From a set of 14 crystals that contain cobalt, a crystal with a maximum zone-centre phonon frequency without LO shift of 419 cm⁻¹, within 6 cm⁻¹, is to be found. For this, LDA calculations in CP2K 2026.2 are carried out on one candidate after another. The following table gives, for each candidate, the mean nearest-neighbour distance taken from earlier calculations.

```json
[
  {"candidate": "CoNiGe4", "structure": "R-3m", "mean nearest-neighbour distance (Å)": 2.394},
  {"candidate": "CoSe", "structure": "NiAs type", "mean nearest-neighbour distance (Å)": 2.403},
  {"candidate": "TiCo2Bi", "structure": "Heusler", "mean nearest-neighbour distance (Å)": 2.626},
  {"candidate": "CoGe", "structure": "CsCl type", "mean nearest-neighbour distance (Å)": 2.471},
  {"candidate": "MnCoSe", "structure": "half-Heusler", "mean nearest-neighbour distance (Å)": 2.375},
  {"candidate": "CoSb", "structure": "NiAs type", "mean nearest-neighbour distance (Å)": 2.547},
  {"candidate": "ZrCo2", "structure": "cubic Laves", "mean nearest-neighbour distance (Å)": 2.520},
  {"candidate": "TiCo2Sn", "structure": "Heusler", "mean nearest-neighbour distance (Å)": 2.575},
  {"candidate": "CoNi4Si10", "structure": "I4/m", "mean nearest-neighbour distance (Å)": 2.289},
  {"candidate": "MnCo", "structure": "WC type", "mean nearest-neighbour distance (Å)": 2.385},
  {"candidate": "MnCo2Ge", "structure": "Heusler", "mean nearest-neighbour distance (Å)": 2.422},
  {"candidate": "CdCoSb2S2", "structure": "Pm", "mean nearest-neighbour distance (Å)": 2.396},
  {"candidate": "MnCoS", "structure": "half-Heusler", "mean nearest-neighbour distance (Å)": 2.292},
  {"candidate": "FeCo", "structure": "CsCl type", "mean nearest-neighbour distance (Å)": 2.405}
]
```

In earlier results for crystals that contain cobalt, the mean nearest-neighbour distances and maximum zone-centre phonon frequencies without LO shift mostly move in opposite directions: a larger mean nearest-neighbour distance goes with a lower maximum zone-centre phonon frequency without LO shift. The search draws on this. The first calculation concerns FeCo. Its maximum zone-centre phonon frequency without LO shift comes out at 264 cm⁻¹. To bring the result up, a candidate with a smaller mean nearest-neighbour distance is needed. The next calculation is for CoNi4Si10, with a mean nearest-neighbour distance of 2.289 Å, and gives 417 cm⁻¹. This lies within the tolerance, and the crystal is accordingly the one being looked for.